**A target ionisation energy among films that contain sulfur**

Sought: a crystal among 13 films that contain sulfur with an ionisation energy of 5.82 eV, to within 0.05 eV. Calculations use PBE in GPAW, one candidate after another.

Each candidate's mean nearest-neighbour distance is known from earlier calculations and appears in the following table.

| candidate | crystal structure | film | mean nearest-neighbour distance (Å) |
|---|---|---|---|
| GaCuS2(110) | I-42d | 3.8 Å | 2.25 |
| Ga2SeS2(100) | Imm2 | 7.5 Å | 2.28 |
| LiAlS2(11-20) | R3m | 5.7 Å | 2.23 |
| CdHg2Te2S(11-20) | P3m1 | 9.1 Å | 2.68 |
| Zn2CdSeS2(100) | Imm2 | 6.0 Å | 2.38 |
| Ga2S3(010) | Cc | 13.1 Å | 2.27 |
| Na2SO4(001) | Fddd | 12.5 Å | 1.75 |
| MgZn2SeS2(100) | I-4m2 | 4.0 Å | 2.32 |
| ZrTiS4(010) | P2_1/m | 5.6 Å | 2.35 |
| CaMgS2(10-10) | R-3m | 6.7 Å | 2.51 |
| AlInS3(11-20) | R3c | 12.7 Å | 2.38 |
| BaS(110) | rock salt | 9.1 Å | 3.04 |
| CdZnS2(11-20) | R3m | 4.0 Å | 2.32 |

The choice rests on earlier results for films that contain sulfur, in which a larger mean nearest-neighbour distance mostly comes with a lower ionisation energy.

1. First up is ZrTiS4(010), with a result of 6.15 eV.
2. That lies above the target. Choosing a larger mean nearest-neighbour distance leads to CaMgS2(10-10), at 2.51 Å, which gives 5.09 eV.
3. The value falls short, so the next candidate has a smaller mean nearest-neighbour distance: Zn2CdSeS2(100) (2.38 Å), giving 5.80 eV.

This crystal meets the target within the tolerance, which ends the search.